### A screen of crystals of space group R3m by minimum direct gap

This page records a search among 11 crystals of space group R3m for a minimum direct gap of 1.826 eV (tolerance 0.100 eV). Each candidate was calculated individually with r2SCAN as implemented in the unnamed code.

The table below gives, for each candidate, the mean nearest-neighbour distance obtained in earlier calculations.

| candidate | mean nearest-neighbour distance (Å) |
|---|---|
| Al4GaAs4P | 2.4298 |
| ZrSnO3 | 2.0610 |
| AlGaIn2As4 | 2.5013 |
| Cd2Pb2TeS3 | 2.7006 |
| Cd5Te2Se2S | 2.6608 |
| YInCdO4 | 2.1882 |
| Be3HgTe2S2 | 2.3184 |
| ZrHf2SiO8 | 2.0368 |
| ZnPbTe2 | 2.7720 |
| TiSnPb2O6 | 2.0707 |
| LiCSN | 1.4757 |

Within crystals of space group R3m, the mean nearest-neighbour distance and the minimum direct gap have mostly moved in opposite directions in earlier results, those with a larger mean nearest-neighbour distance having a smaller minimum direct gap. The next candidate is chosen accordingly. For LiCSN, the first candidate, the calculated minimum direct gap is 5.341 eV. As the result exceeds the target, the search moves to a larger mean nearest-neighbour distance. The next candidate, Al4GaAs4P (2.4298 Å), yields 1.881 eV. This is the crystal that was looked for, and the search concludes after two runs.